# Number of layers as a control on the electron affinity of GaTe (P6_3/mmc)

To determine the number of layers that gives GaTe (P6_3/mmc) an electron affinity of 4.159 eV (within 0.020 eV), I performed calculations with PBE+D3(BJ) in GPAW. Calculations are available only at the following settings: 1, 2, 3 and 4 layers.

At 1 layer, the starting point, the result is 3.789 eV.

I began at one end of the range of settings, and the result there was too low. All remaining candidates lie on the opposite side, so the second run uses 3 layers. It gives 4.172 eV.

That is close enough to 4.159 eV, and the search is complete.